Calculations with PBE in VASP are used to find, among 12 crystals of space group P3m1, one with a density of 2.6 g/cm³ within 0.5 g/cm³. Each calculation treats a single candidate. For all candidates the mean atomic mass is available in advance. It is listed below.

| candidate | mean atomic mass (u) |
|---|---|
| ZnGeAsN | 56.73 |
| GaAl3As4 | 56.29 |
| Ta2W4CN5 | 98.28 |
| InCuAg | 95.41 |
| Na4PBr2N | 37.09 |
| K2Ge2CS | 44.59 |
| Zn3SeS2 | 56.54 |
| TaWC | 125.60 |
| In2AsN | 79.64 |
| GaInSbP | 84.32 |
| ScGa2In3N6 | 51.08 |
| Ga4AsPN2 | 51.60 |

Earlier results for crystals of space group P3m1 show that those with a higher mean atomic mass mostly have a higher density. This guides the choice of the next candidate.

1. The search begins with InCuAg. Its density is 8.9 g/cm³.
2. Since the value is too high, the search moves to a lower mean atomic mass and takes Zn3SeS2 (56.54 u), which yields 4.4 g/cm³.
3. A linear estimate from the last two results puts the target near a mean atomic mass of 40.99 u. The closest remaining candidate is K2Ge2CS, with 44.59 u, which yields 3.4 g/cm³.
4. The value lies above the target. Choosing a lower mean atomic mass, the next candidate is Na4PBr2N at 37.09 u, giving 2.6 g/cm³.

This is the crystal that was looked for, and the search stops here.